### Locating the biaxial strain in the (100) plane at which VFe2Sn (I4/mmm) attains a prescribed volume per atom

For VFe2Sn (I4/mmm), the aim is to find the biaxial strain in the (100) plane at which the volume per atom comes to 13.73 Å³ within 0.01 Å³. Calculations with PBE, carried out in GPAW, settle the matter. Runs are possible at no settings other than 0, +0.5, +1 and +1.5 %, so the question can be answered only to within the spacing of this set.

A first calculation at 0 % yields 13.65 Å³. It is known that stretching a crystal usually gives it more volume. With the current value too low, this fixes the side on which the search must continue, and the run with +1 % returned 13.82 Å³. The last two runs, joined by a straight line, suggest that the target is reached at about +0.47 %. We therefore take +0.5 %, the nearest setting, and obtain 13.73 Å³. The result falls within the tolerance of the target, and the search is complete after three runs.